## Finding the pressure that gives SiC (zinc blende) a chosen lattice parameter a

This section searches for the pressure that brings the lattice parameter a of SiC (zinc blende) to 4.3496 Å, to within 0.0030 Å, using r2SCAN calculations in VASP 6.6.1. Only the settings 0, 2, 4 and 6 GPa are available for runs.

The search starts at 6 GPa, with a result of 4.3188 Å. Here the value is too low, and pressure usually shortens the lattice parameters. This points to 2 GPa as the next setting, which yields 4.3426 Å. Drawing a straight line through the two latest points puts the target at roughly 0.8 GPa. At 0 GPa, the nearest available setting, the result is 4.3552 Å. Neither of the adjacent settings 0 GPa and 2 GPa gives a result within the tolerance, although the target of 4.3496 Å lies between them. The nearer one is 0 GPa, with 4.3552 Å. If the result varied linearly between them, the target would be reached at about 0.9 GPa.

The table below lists every run described above, in the order in which it was made.

```
pressure (GPa)   a (Å)
6               4.3188
2               4.3426
0               4.3552
```